The question is at which pressure the volume per atom of NaN3 (R-3m) reaches 12.7 Å³, within 0.2 Å³. We answer it with PBEsol calculations in SIESTA 5.4.2. No settings other than 0, 3, 6 and 9 GPa can be used for a run.

Run 1 is made at 3 GPa. Result: 13.3 Å³. Known from physics: pressure lowers the volume per atom. With the current value too high, the search moves to 6 GPa and obtains 12.4 Å³. No available setting meets the tolerance. The target of 12.7 Å³ falls between the results for the neighbouring settings 3 GPa and 6 GPa, yet both miss it by too much. Closest is 6 GPa, which gave 12.4 Å³. Interpolating linearly between the two results, the target would be reached at about 5.0 GPa.